The biaxial strain in the (001) plane that gives Ge (diamond) a chosen strain normal to the plane

At what biaxial strain in the (001) plane does the strain normal to the plane of Ge (diamond) come to 0.90 %, within a tolerance of 0.20 %? Calculations with MACE-MPA-0 in MACE 0.3.16 are used to find out. For this question the available runs cover -2, -1, +1 and +2 % only.

A first calculation at +2 % returns -1.88 %. The value so far is too low, and since a crystal that is stretched in a plane usually gets thinner across it, the next setting to try is -1 %, which gives 0.96 %. The value is close enough to the target of 0.90 %, which ends the search after two runs. If one interpolates between the runs, the point where the value is exactly 0.90 % lies near -0.94 %.